At which pressure does the density of Ga4InAs5 (R3m) reach 5.9 g/cm³, within 0.1 g/cm³? Calculations with PBEsol in the unnamed plane-wave code answer this. Runs can be made at 0, 2, 4 and 8 GPa only.

The first run, at 0 GPa, gives 5.4 g/cm³.
The last result was too low. In general, pressure raises the density. This led to 2 GPa as the next setting, with a result of 5.5 g/cm³.
The last two runs define a straight line. It meets the target at about 10.0 GPa. The next run is at 8 GPa, the nearest setting. The result is 5.9 g/cm³.
The result lies within the tolerance. No further runs were needed.